Locating a target density for Nb2AsP (Cm) by varying the strain along [100] under uniaxial stress

For Nb2AsP (Cm), the aim is a density of 7.294 g/cm³, within 0.008 g/cm³, and the quantity to be varied is the strain along [100] under uniaxial stress. The calculations were carried out at the r2SCAN level in VASP. Calculations are, however, available only at -4.5, -3, -1.5 and 0 %, so the answer must be drawn from these settings alone.

A first calculation at -4.5 % produces 7.400 g/cm³. Because stretching a crystal usually lowers its density, a value that is too high indicates which side of the range to explore. The next run, at -1.5 %, yields 7.289 g/cm³. This agrees with the target of 7.294 g/cm³ to within the tolerance, and the search ends after two runs.